## Effect of biaxial strain in the (0001) plane on the strain normal to the plane of Ge2As2Te5 (P-3m1)

The search determines the biaxial strain in the (0001) plane at which the strain normal to the plane of Ge2As2Te5 (P-3m1) reaches -0.79 % to within 0.20 %, using LDA calculations in CP2K. Values exist only at -1.6, -0.8, +0.8 and +1.6 %, with no intermediate settings.

Run one, at -0.8 %, gives 0.90 %.

It is known that a crystal that is stretched in a plane usually gets thinner across it. As the value obtained so far is too high, +0.8 % is chosen next and yields -0.86 %.

The target of -0.79 % is thus met within the tolerance.